Which of 12 point defects in crystals that contain germanium has a maximum gap near the Fermi level of 1.916 eV, within 0.100 eV? The maximum gap near the Fermi level is calculated for one candidate at a time with r2SCAN in VASP 6.6.1. From earlier calculations, the candidates have the following distances to the site's neighbours:

```json
[
  {"candidate": "Si13Ge", "crystal structure": "Cm", "defect": "3.85% P", "mean distance to neighbours (Å)": 2.34},
  {"candidate": "Si5Ge", "crystal structure": "Cmc2_1", "defect": "Al-doped, cell of 36 atoms", "mean distance to neighbours (Å)": 2.46},
  {"candidate": "Si7Ge5", "crystal structure": "Cm", "defect": "7.14% Al", "mean distance to neighbours (Å)": 2.45},
  {"candidate": "Si2GeSnO8", "crystal structure": "P1", "defect": "Al-doped, cell of 24 atoms", "mean distance to neighbours (Å)": 1.74},
  {"candidate": "Si2Ge", "crystal structure": "C2/m", "defect": "As-doped, cell of 24 atoms", "mean distance to neighbours (Å)": 2.45},
  {"candidate": "ZrSiGeSnO8", "crystal structure": "Pm", "defect": "6.25% N", "mean distance to neighbours (Å)": 2.00},
  {"candidate": "ZnCu2GeS4", "crystal structure": "Pmn2_1", "defect": "In-doped, cell of 32 atoms", "mean distance to neighbours (Å)": 2.45},
  {"candidate": "ZnGeO3", "crystal structure": "R3c", "defect": "25% Bi", "mean distance to neighbours (Å)": 2.31},
  {"candidate": "Ge4Te3Se", "crystal structure": "Pm", "defect": "Br-doped, cell of 32 atoms", "mean distance to neighbours (Å)": 2.99},
  {"candidate": "Si5GeN8", "crystal structure": "I-4", "defect": "20% Al", "mean distance to neighbours (Å)": 1.85},
  {"candidate": "Hf2SiGeO8", "crystal structure": "I-4", "defect": "In-doped, cell of 24 atoms", "mean distance to neighbours (Å)": 2.27},
  {"candidate": "MgGeP2", "crystal structure": "I-42d", "defect": "Sb-doped, cell of 32 atoms", "mean distance to neighbours (Å)": 2.59}
]
```

Among point defects in crystals that contain germanium, a larger distance to the site's neighbours has mostly gone with a smaller maximum gap near the Fermi level in earlier results, and the search uses this. The first candidate is Si13Ge with 3.85% P, with a maximum gap near the Fermi level of 0.631 eV. The last result is below the target, so ZrSiGeSnO8 with 6.25% N follows, whose distance to the site's neighbours of 2.00 Å is smaller. It yields 1.750 eV. By a linear estimate, the target corresponds to a distance to the site's neighbours of about 1.95 Å. The next candidate is Si5GeN8 with 20% Al, nearest at 1.85 Å, which gives 3.502 eV. The search ends without a match. Based on the results so far and the rule guiding the search, the wanted crystal should have a distance to the site's neighbours between 1.85 Å and 2.00 Å, but none of the untried candidates falls in that range. The closest result was that of ZrSiGeSnO8 with 6.25% N, at 1.750 eV.